The task: among 12 crystals that contain sulfur, find one whose minimum direct gap is 1.619 eV, within 0.090 eV. We run PBE in VASP for one crystal at a time. We do not need to calculate the mean atomic mass. It is known for all candidates:

| candidate | structure | mean atomic mass (u) |
|---|---|---|
| LiYS2 | R-3m | 40.0 |
| ScTlS2 | P6_3/mmc | 78.4 |
| CdHgS2 | Pmn2_1 | 94.3 |
| AlGaCdS4 | P2 | 48.2 |
| Sn4PbTe4S | R3m | 122.5 |
| SrMgSO | R3m | 40.0 |
| Zr2SN2 | P6_3/mmc | 48.5 |
| Mg2Zn5Te6S | R3m | 83.8 |
| Cd7Se5S2 | R3m | 89.0 |
| TaNbAg2S6 | Pmc2_1 | 68.2 |
| Ta3SbS10 | Pm | 70.4 |
| Ag3PS4 | I-42m | 60.4 |

Earlier results for crystals that contain sulfur show that those with a higher mean atomic mass mostly have a smaller minimum direct gap. We use this to guide the choice.

We begin with LiYS2 and get 2.959 eV. The result is too high. We move to a higher mean atomic mass and take ScTlS2 (78.4 u). It gives 1.670 eV. So the search ends here, after two runs. This is the crystal we wanted.